### Tuning the bulk modulus of MgZn4O5 (Imm2) by share of O replaced by S

The task is to locate the share of O replaced by S at which MgZn4O5 (Imm2) reaches a bulk modulus of 141 GPa, with a tolerance of 3 GPa. Calculations were done with PBEsol in the unnamed code. Runs are available only at 0, 40, 60, 80 and 100 %.

A first calculation at 60 % returns 92 GPa. That is too low, and one run does not show which way to go. A second run at 80 % gives 82 GPa. The value moved away from the target. At 40 %, on the other side, it is 105 GPa. The last step went the right way but not far enough, so 0 %, further on, is next. It gives 139 GPa. That is within tolerance of the target, so the search stops here.